The question is at which biaxial strain in its plane the band gap of MgSnSeS (single layer) reaches 2.04 eV, within 0.01 eV. We answer it with HSE06 calculations in VASP. Before these calculations, all structures were relaxed with PBEsol. No settings other than 0, +0.75, +1.5 and +2.25 % can be used for a run.

The starting point is 0 %, with a result of 2.23 eV.

Because the opening run was made at an extreme setting and already gave a value that is too high, the search can only move in one direction. We continue with +1.5 %, which yields 2.03 eV.

Since this value is within the tolerance, we stop here, after two runs.